For VClO (single layer), we search for the biaxial strain in its plane that yields a mean nearest-neighbour distance of 2.0973 Å, allowing a deviation of 0.0020 Å. Each trial is a calculation with vdW-DF-C09 in SIESTA. In answering it, we can draw only on calculations at -2, -1, 0, +1 and +2 %, the settings at which runs are possible.

The first run, at 0 %, gives 2.0859 Å.

The result up to this point is too low. It is known that stretching a crystal usually moves its atoms apart, so the setting has to be shifted accordingly, and with +1 % the calculation gives 2.0968 Å. With this result inside the tolerance, the search stops, having taken two runs in total.